The elastic constant C11 of crystals of three elements and the search for a target value

The question is which of 9 crystals of three elements reaches an elastic constant C11 of 332 GPa, with a tolerance of 10 GPa. MACE-MPA-0 calculations in MACE 0.3.16 test one candidate at a time.

From earlier calculations, the volume per atom of every candidate is already known.

<table>
<tr><th>candidate</th><th>volume per atom (Å³)</th></tr>
<tr><td>ThCdIr (P-62m)</td><td>22.6</td></tr>
<tr><td>Co4SiGe3 (R3)</td><td>12.0</td></tr>
<tr><td>CeAsO (P4/nmm)</td><td>17.7</td></tr>
<tr><td>Cd7Se5S2 (R-3m)</td><td>22.9</td></tr>
<tr><td>CsAsO2 (P6_3/mmc)</td><td>17.3</td></tr>
<tr><td>Zn3Sb2P4 (P-43m)</td><td>23.9</td></tr>
<tr><td>CsSbO3 (cubic perovskite)</td><td>14.7</td></tr>
<tr><td>SrZnS2 (R-3m)</td><td>21.7</td></tr>
<tr><td>Ti5SnN8 (R-3m)</td><td>11.3</td></tr>
</table>

Among crystals of three elements, a larger volume per atom mostly goes with a lower elastic constant C11, according to earlier results. The choice of candidate follows this. The first candidate is CsAsO2, and its elastic constant C11 comes out as 126 GPa. The value falls short, so the next candidate has a smaller volume per atom: Ti5SnN8 (11.3 Å³), giving 331 GPa. This crystal meets the target within the tolerance, which ends the search.